This section determines, by calculation with PET-OMat-S in UPET, the strain along [0001] under uniaxial stress that gives Si3N4 (P6_3/m) a volume per atom of 10.504 Å³ to within 0.008 Å³. At settings other than -2.4, -1.6, -0.8 and 0 %, no runs could be done.

Starting at 0 %, one obtains 10.616 Å³.

The current result is too high, and stretching a crystal usually gives it more volume. This fixes the side on which the next setting is chosen. At -1.6 % the calculation gives 10.508 Å³.

This result is close enough to the target of 10.504 Å³, so the search stops here, after two runs in total.